Target: a density of 5.700 g/cm³ within 0.007 g/cm³ for BaO2 (I4/mmm). Variable: strain along [001] under uniaxial stress. Calculations: r2SCAN, VASP. The admissible settings are -3, -2, -1 and 0 %, and no others.

First run, at 0 %: 5.651 g/cm³.

It is known that stretching a crystal usually lowers its density. With the value too low, the search moves to -2 %, which gives 5.724 g/cm³.

Estimate (straight line, last two runs): -1.3 %. Available setting closest to it: -1 %, with 5.687 g/cm³.

No setting meets the target. The neighbouring settings -2 % and -1 % give results on either side of 5.700 g/cm³, but neither lies within the tolerance. The closer is -1 %, with 5.687 g/cm³. Linear interpolation between the two results reaches the target at about -1.4 %.